For Si7Sn (P-43m), the biaxial strain in the (001) plane that gives a mean nearest-neighbour distance of 2.405 Å, within 0.001 Å, is sought with PBE calculations in GPAW. Available settings for runs: -1, -0.5, 0, +0.5 and +1 %, and none in between.

Starting at 0 % gives 2.415 Å.

So far the result is too high, and stretching a crystal usually moves its atoms apart. The search therefore moves to -1 %: 2.405 Å.

This is within tolerance of the target, 2.405 Å, and the search ends after two runs.